The aim is to find, among 10 crystals of space group Cmmm that contain palladium, one with a Young's modulus of 178.0 GPa within 2.0 GPa. Candidates are calculated one at a time with EAM in LAMMPS. Earlier calculations give the mean nearest-neighbour distance of each candidate, listed below.

| candidate | mean nearest-neighbour distance (Å) |
|---|---|
| Ni5Pd2Pt | 2.56 |
| FePd3 | 2.70 |
| AgPd3 | 2.77 |
| Fe2Ni2PdPt3 | 2.60 |
| Co3Pd | 2.59 |
| Ni2PdPt | 2.60 |
| CuPd3 | 2.71 |
| AuPd3 | 2.78 |
| Fe4Co3Pd | 2.47 |
| Fe7PdPt8 | 2.60 |

Among crystals of space group Cmmm that contain palladium, a larger mean nearest-neighbour distance has in earlier results mostly gone with a lower Young's modulus. The search makes use of this. Starting with Co3Pd, the result is 158.1 GPa. The value lies below the target. The next candidate has a smaller mean nearest-neighbour distance: Fe4Co3Pd, at 2.47 Å, which gives 176.7 GPa. This lies within the tolerance of the target, and the crystal is the one looked for. The search ends after two runs.